We want to find, among 8 crystals of three elements, a crystal with an electronic permittivity of 5.444, allowing 0.200 either way. The electronic permittivity is calculated for one candidate after another with LDA in VASP. Before these calculations, the crystal structures had been relaxed with a different method, PBE.

The following table collects the minimum direct gap of each candidate from earlier calculations.

| candidate | minimum direct gap (eV) |
|---|---|
| CaClF (P4/nmm) | 5.4 |
| Ba3CaBr8 (Pm-3m) | 3.6 |
| Ba3CaF8 (Pm-3m) | 5.8 |
| MgSiO3 (R3c) | 5.0 |
| ScAlP2 (P3m1) | 1.7 |
| ScAlN2 (P3m1) | 3.1 |
| MgBe3O4 (P3m1) | 4.6 |
| Al2AsP (R3m) | 2.0 |

Among crystals of three elements, earlier results show that the electronic permittivity is mostly lower when the minimum direct gap is larger. This guides our choice of candidate.

The first candidate is Ba3CaBr8, and its electronic permittivity comes out as 3.409. To bring the value up toward the target, we try Al2AsP, with a smaller minimum direct gap of 2.0 eV. The result is 9.038. A linear estimate from the last two results suggests a minimum direct gap of about 3.0 eV. Among the crystals still left, ScAlN2 is nearest, at 3.1 eV. Its result is 5.943. The search is now finished, and it has not found the crystal we were after. From the rule behind the search and the values computed so far, the minimum direct gap should fall between 3.1 eV and 3.6 eV. Checking the remaining candidates shows that none of them is in this range. The nearest result came from ScAlN2, at 5.943.